Among 16 crystals of space group R32, one with a formation energy of -0.409 eV/atom within 0.100 eV/atom is sought. The calculations use SevenNet-l3i5 in SevenNet, one candidate at a time. Earlier calculations already provide mean nearest-neighbour distance for all candidates, summarised in this table.

```
candidate    mean nearest-neighbour distance (Å)
Ni6BiSb5                                    2.58
LaYAl2Se6                                   2.62
BaHfAl2O6                                   2.01
CaSc2ZrO6                                   2.05
RhRu5                                       2.66
Ni3S2                                       2.25
Mg5Ge                                       3.09
Mg3S2                                       2.66
KBe2BBr2O3                                  1.85
Sr2Au3Sb3O8                                 2.22
KBe2BO3F2                                   1.61
BaZrAl2O6                                   2.01
CrWMoN3                                     2.14
CdSiO3                                      1.91
BaAl2SnO6                                   2.02
ScInO3                                      2.12
```

Guiding the choice is a rule from earlier results for crystals of space group R32: a larger mean nearest-neighbour distance mostly comes with a higher formation energy.

Starting with KBe2BBr2O3, the calculation gives -2.272 eV/atom.

The value lies below the target. A candidate with a larger mean nearest-neighbour distance is needed. Ni6BiSb5, at 2.58 Å, gives -0.241 eV/atom.

Since the result is too high, Sr2Au3Sb3O8 is chosen next for its smaller mean nearest-neighbour distance of 2.22 Å, and it gives -1.032 eV/atom.

Too low. Next is Ni3S2, whose mean nearest-neighbour distance of 2.25 Å is larger, with a result of -0.389 eV/atom.

Being within the tolerance, this crystal concludes the search.